**Finding a crystal with a target band gap among crystals of space group Pmm2 that contain arsenic**

We want to find which of 9 crystals of space group Pmm2 that contain arsenic has a band gap of 0.813 eV, within 0.040 eV. We calculate the band gap for one candidate at a time with PBE in FLEUR. The crystal structures come from an earlier relaxation with PBEsol.

The following table gives the mean atomic mass for each candidate, which is known before the search.

```json
[
  {"candidate": "TaNbAsP", "mean atomic mass (u)": 94.94},
  {"candidate": "LuGaAsP", "mean atomic mass (u)": 87.65},
  {"candidate": "AlTlAsP", "mean atomic mass (u)": 84.31},
  {"candidate": "AlInAsP", "mean atomic mass (u)": 61.92},
  {"candidate": "AlCd3Pt3As", "mean atomic mass (u)": 128.05},
  {"candidate": "Al4SbAs3", "mean atomic mass (u)": 56.81},
  {"candidate": "AlGaAsP", "mean atomic mass (u)": 50.65},
  {"candidate": "AlCd3Au3As", "mean atomic mass (u)": 128.76},
  {"candidate": "Ga2In2SbAs2P", "mean atomic mass (u)": 83.96}
]
```

For crystals of space group Pmm2 that contain arsenic, earlier results link a higher mean atomic mass to a smaller band gap in most cases, and this guides the choice.

1. The first candidate is LuGaAsP, and its band gap is 0.188 eV.
2. The value falls short of the target. We therefore try Al4SbAs3, which has a lower mean atomic mass of 56.81 u, and obtain 0.835 eV.

This matches 0.813 eV within the tolerance, so the search ends here after two runs.